Reaching a target density for ZrHfO4 (P-4m2) by varying the biaxial strain in the (001) plane

The aim here is to find the biaxial strain in the (001) plane at which ZrHfO4 (P-4m2) has a density of 8.108 g/cm³, to within 0.010 g/cm³, using PBE in VASP 6.6.1. The calculations are limited to a fixed set of settings, namely -1.5, -1, -0.5 and 0 %.

A first calculation at −1.5 % yields 8.304 g/cm³. It is well established that stretching a crystal usually lowers its density. With the current value too high, the sensible next choice is −1 %, and it yields 8.240 g/cm³. From a linear estimate based on the last two runs, the target lies at about +0.03 %. Running at 0 %, the nearest available setting, yields 8.113 g/cm³. With the result inside the tolerance around the target of 8.108 g/cm³, the search is complete.

Here are all of the runs from this part, in the order in which they were made.

| strain (%) | density (g/cm³) |
|---|---|
| −1.5 | 8.304 |
| −1 | 8.240 |
| 0 | 8.113 |